### The mean nearest-neighbour distance of PdTe (NiAs type) as a function of thickness of a film with (10-10) faces

For PdTe (NiAs type), we seek the thickness of a film with (10-10) faces giving a mean nearest-neighbour distance of 2.679 Å, with a tolerance of 0.003 Å, from PBEsol calculations carried out in GPAW 26.7.0. Calculations are available only at 3.6, 7.2, 10.8 and 14.4 Å.

The first run, at 14.4 Å, gives 2.736 Å. Because the first run, at the end of the range, produced a value above the target, the search continued on the only side left. The run at 7.2 Å gave 2.706 Å. Since the last step approached the target without reaching it, we go further, to 3.6 Å, and obtain 2.681 Å. This value falls within the tolerance, and no further runs are needed.